The task is to find the biaxial strain in the (0001) plane that gives ScAlN2 (R-3m) a volume per atom of 9.363 Å³, to within 0.020 Å³. The runs use LDA in CP2K 2026.2. Calculations are available only at the following settings: -1.6, -0.8, 0, +0.8 and +1.6 %.

We start at +0.8 % and obtain 9.607 Å³. So far the result is too high. It is known that stretching a crystal usually gives it more volume. The search therefore continues with −0.8 % and obtains 9.360 Å³. The result is close enough to the target of 9.363 Å³, and the search stops here.